**Picking a crystal by minimum direct gap from among crystals that contain gallium**

The question here is which of 11 crystals that contain gallium has a minimum direct gap of 8.0 eV, within 0.2 eV. We calculate the minimum direct gap one candidate at a time with HISS in the unnamed code. Here is the volume per atom for each candidate, known from earlier calculations:

| candidate | volume per atom (Å³) |
|---|---|
| LaGaO3 (R-3c) | 11.59 |
| Al2GaIn2As5 (R3m) | 24.64 |
| Li3AlGa2O6 (P-31m) | 8.61 |
| AlGa2Au3O6 (C2/m) | 11.57 |
| GaCuSe2 (I-42d) | 21.82 |
| Ga2Cu2Se3S (C2) | 20.99 |
| Ga4C3 (R-3m) | 12.07 |
| Ga2TeSeS (Cc) | 27.30 |
| LuGaO3 (R-3c) | 10.60 |
| Mg2GaAgTe4 (I-42m) | 32.02 |
| GaIn3N4 (P-43m) | 14.04 |

To choose the next candidate, we lean on earlier results for crystals that contain gallium, which show that those with a larger volume per atom mostly have a smaller minimum direct gap.

Our first choice is Ga4C3, and we get 2.9 eV. With the value below the target, Li3AlGa2O6 is tried next for its smaller volume per atom of 8.61 Å³. The result is 8.1 eV. That settles it: this is the crystal we were looking for, found after two runs.